**Target band gap for ZrCoBi (half-Heusler), varying the biaxial strain in the (110) plane**

Goal: find the biaxial strain in the (110) plane at which the band gap of ZrCoBi (half-Heusler) reaches 0.641 eV, within 0.020 eV. Calculations with PBE in GPAW answer this. Calculations are available at 0, +1.5, +3 and +4.5 % and at no other settings.

Starting at 0 %: 1.001 eV. First run at an end of the range: too high. Remaining settings all lie on one side, and +3 % is next, with 0.804 eV. The last two runs give a linear estimate of about +5.5 %. Nearest available: +4.5 %, with 0.655 eV. The search ends with this run, as the result lies within the tolerance.